Target effective hole mass of InAlN2 (Cm): scan over strain along [010] under uniaxial stress

The task was to find the strain along [010] under uniaxial stress at which the effective hole mass of InAlN2 (Cm) reached 0.446 mₑ, within 0.002 mₑ. This was answered with calculations using PBE+D3 in CP2K. Before these calculations, the structures were relaxed with r2SCAN. Only the settings 0, +1.2, +2.4 and +3.6 % were accessible to the calculations.

A first run was made at +2.4 %. It gave 0.450 mₑ.

Because the value was too high and one run could not tell the direction, the next run was placed at 0 %. It gave 1.339 mₑ.

Because the last step went the wrong way, we ran the calculation at +3.6 % on the other side and obtained 0.445 mₑ.

This met the requirement, and no further runs were made.

By interpolating between the runs, we estimated that exactly 0.446 mₑ lay at about +3.36 %.

All runs made so far are collected in the following table in the order they were carried out.

```
strain (%)  hole mass (mₑ)
2.4                  0.450
0                    1.339
3.6                  0.445
```